Which of 14 platinum-doped crystals has a change in volume per atom of 2.111 %, within 0.100 %? We answer this by calculating the change in volume per atom of one candidate after another with PBEsol in VASP.

The distance to the site's neighbours of each candidate is known from earlier calculations and is listed below.

```
candidate,crystal structure,defect,mean distance to neighbours (Å)
Cd3Au,Cu3Au type,"Pt-doped, cell of 32 atoms",2.96
Nb3Au,Pm-3n,"Pt-doped, cell of 32 atoms",2.87
Ti2Ag,I4/mmm,"Pt-doped, cell of 27 atoms",2.86
Mg3Ni20B6,Fm-3m,"Pt-doped, cell of 29 atoms",2.16
In4CuAg,I422,"Pt-doped, cell of 24 atoms",2.80
Mn2Co21B6,Fm-3m,"Pt-doped, cell of 29 atoms",2.51
VIr,P4/mmm,"Pt-doped, cell of 32 atoms",2.69
ZnO,zinc blende,"Pt-doped, cell of 32 atoms",2.16
La2FeCoSi2,P-4m2,"Pt-doped, cell of 24 atoms",2.43
Al3CoCu,P3m1,"Pt-doped, cell of 30 atoms",2.61
CoNi2Si6,P-3m1,"Pt-doped, cell of 36 atoms",2.45
Ni7Si4,P-6m2,"Pt-doped, cell of 33 atoms",2.32
Cs2TiCu2Se4,P4_2/mcm,"Pt-doped, cell of 36 atoms",2.50
TlBiSeS,R3m,"Pt-doped, cell of 28 atoms",2.73
```

The choice of candidates follows a trend from earlier results for platinum-doped crystals: a larger distance to the site's neighbours mostly comes with a smaller change in volume per atom.

Pt-doped La2FeCoSi2 is calculated first and gives a change in volume per atom of 1.129 %. Since the result falls short of the target, the next candidate has a smaller distance to the site's neighbours. This is Pt-doped Ni7Si4 (2.32 Å), which gives 1.946 %. Being below the target, the result calls for a smaller distance to the site's neighbours. The next candidate, Pt-doped Mg3Ni20B6 at 2.16 Å, gives 2.032 %. With a result matching 2.111 %, this crystal is the one sought, identified after three runs.